## Setting the volume per atom of KNbS3 (Amm2) through the strain along [001] under uniaxial stress

The task is to find the strain along [001] under uniaxial stress at which KNbS3 (Amm2) has a volume per atom of 22.87 Å³, within 0.02 Å³, using PBEsol in Quantum ESPRESSO. Calculations are available only at the following settings: -3.6, -2.4, -1.2 and 0 %.

The search begins at 0 %, with a result of 22.92 Å³. It is known that stretching a crystal usually gives it more volume. As the value is too high, the search moves to −2.4 % and obtains 22.67 Å³. Between −2.4 % and 0 % the target is crossed, so −1.2 % is tried next, with a result of 22.80 Å³. Between the adjacent settings −1.2 % and 0 % the result passes through 22.87 Å³, but neither setting gives a value within the tolerance. The best available choice is 0 %, at 22.92 Å³. The target would be reached at about −0.5 % on a straight line between the two results.

The table lists each of these runs in sequence.

| strain (%) | volume per atom (Å³) |
|---|---|
| 0 | 22.92 |
| −2.4 | 22.67 |
| −1.2 | 22.80 |